**The biaxial strain in the (001) plane at which SiC (zinc blende) reaches the wanted volume per atom**

We looked for the biaxial strain in the (001) plane that brings the volume per atom of SiC (zinc blende) to 10.577 Å³, with a tolerance of 0.010 Å³, using PET-OMat-S in UPET. Only the settings -0.5, 0, +0.5 and +1 % were possible for the runs.

The run at -0.5 % comes out at 10.406 Å³. Our current value is too low. From physics we expect that stretching a crystal usually gives it more volume. Following that, we chose 0 %, and it gave 10.477 Å³. From a straight line through the last two runs we expect the target at about +0.70 %. The nearest setting is +0.5 %, giving 10.547 Å³. We moved in the right direction, just not far enough. Going on to +1 % gives 10.618 Å³. We could not find a setting that hits 10.577 Å³ within the tolerance. It sits between the results of the neighbouring settings +0.5 % and +1 %. Of these, +0.5 % comes closest with 10.547 Å³. Drawing a straight line between them suggests the target would be reached at about +0.71 %.